Among 9 crystals of space group R3m, we look for one with a minimum direct gap of 1.787 eV, to within 0.080 eV. Each candidate is calculated in turn with r2SCAN+D3(BJ)-ATM, using the unnamed code. The following table shows the mean atomic mass, which is known for every candidate.

<table>
<tr><th>candidate</th><th>mean atomic mass (u)</th></tr>
<tr><td>ZnAlPS</td><td>39</td></tr>
<tr><td>KNbO3</td><td>36</td></tr>
<tr><td>KNaNb2O6</td><td>34</td></tr>
<tr><td>Al2GaIn2As5</td><td>73</td></tr>
<tr><td>Al2GaIn2P5</td><td>51</td></tr>
<tr><td>GaInS2</td><td>62</td></tr>
<tr><td>Al2GaIn2Sb5</td><td>96</td></tr>
<tr><td>Al2GaIn2N5</td><td>42</td></tr>
<tr><td>InGaZnO4</td><td>45</td></tr>
</table>

We are guided by earlier results for crystals of space group R3m, in which those with a higher mean atomic mass mostly show a smaller minimum direct gap.

The search begins with Al2GaIn2P5, whose minimum direct gap turns out to be 1.542 eV. That is too low, so we turn to a crystal with a lower mean atomic mass: InGaZnO4, whose mean atomic mass is 45 u. It gives 1.789 eV. The calculation for InGaZnO4 gives 1.789 eV, close enough to 1.787 eV, and we stop after two runs.